At which thickness of a film with (11-20) faces does the mean nearest-neighbour distance of Zn2BeSe2S (P3m1) come to 2.193 Å, within 0.003 Å? Calculations with PBEsol in the unnamed plane-wave code are used to answer this. Calculations are available only at the following settings: 3.8, 5.7, 7.6 and 9.5 Å.

A first calculation at 7.6 Å gives 2.235 Å. This is too high, and one run does not show which way to move, so a second run is made at 9.5 Å. It gives 2.245 Å. The step went the wrong way. A run on the other side, at 5.7 Å, yields 2.234 Å. Continuing in the same direction, the next run is made at 3.8 Å, and gives 2.194 Å. This is within the tolerance, and the search ends after four runs.